Finding a crystal with a specified volume per atom among crystals that contain copper

Among 14 crystals that contain copper, one with a volume per atom of 13.65 Å³ (within 0.70 Å³) is sought. Candidates are calculated one after the other with PET-OMat-S in UPET 0.3.1. For each candidate, the mean atomic mass is already available:

| candidate | structure | mean atomic mass (u) |
|---|---|---|
| GaNiCu | P3m1 | 64.0 |
| MgCuO2 | R-3m | 30.0 |
| Cu2HgI4 | P-42m | 119.3 |
| CuGeTe2 | P4/mmm | 97.8 |
| Al2Cu5Pt | R-3m | 70.8 |
| Cu2AuI3 | P3m1 | 117.5 |
| CuAgSn2 | P-6m2 | 102.2 |
| Li4CuAuSb2 | R3m | 66.5 |
| Al2Cu2Pt | R3m | 75.2 |
| InCuAg | P-6m2 | 95.4 |
| Mn2Al4CoCu | Pmmm | 42.5 |
| SrCu4As2 | R-3m | 70.2 |
| Ni3Cu2AgBi2 | Pmm2 | 103.6 |
| Cu2NF | P-4m2 | 40.0 |

Earlier results for crystals that contain copper indicate that those with a higher mean atomic mass mostly have a larger volume per atom, and the choice was guided by this. The first candidate is Al2Cu5Pt, for which a volume per atom of 12.91 Å³ is obtained. This is too low, so a crystal with a higher mean atomic mass is taken next: Al2Cu2Pt, with a mean atomic mass of 75.2 u. It gives 14.04 Å³. The search therefore stops here, since this is the crystal that was sought.